## Screening of crystals that contain germanium for a target minimum direct gap

A search is made among 11 crystals that contain germanium for a minimum direct gap of 1.81 eV, within 0.20 eV. One candidate at a time is calculated, with HSE06@PBE in GPAW. The crystal structures had been relaxed with a different method, r2SCAN, before these calculations. The mean atomic mass of each candidate is already known and is listed below.

| candidate | structure | mean atomic mass (u) |
|---|---|---|
| Si5Ge | Imm2 | 35.5 |
| SiGe | Cm | 50.4 |
| Ge3SnO7 | C2 | 40.8 |
| Ge2SnSe3 | Cm | 83.5 |
| Si5Ge6Sn | Pm | 57.9 |
| Y2Ge2O7 | Fd-3m | 39.6 |
| ZnGe2SnO7 | C2 | 40.1 |
| CsGeBr2Cl | Cm | 80.2 |
| GeO2 | P3_221 | 34.9 |
| HfGeO4 | Cmmm | 52.5 |
| MgGeO2 | R-3m | 32.2 |

Among crystals that contain germanium, a higher mean atomic mass has mostly gone with a smaller minimum direct gap in earlier results. The choice is guided by this. For ZnGe2SnO7, taken first, the minimum direct gap is 4.20 eV. To bring the result down, HfGeO4 is calculated next, with a higher mean atomic mass of 52.5 u. It gives 3.44 eV. The last two results, joined by a straight line, point to a mean atomic mass of about 79.1 u. Nearest among those left is CsGeBr2Cl (80.2 u), which gives 1.90 eV. The target of 1.81 eV is met by this crystal. The search is complete after three runs.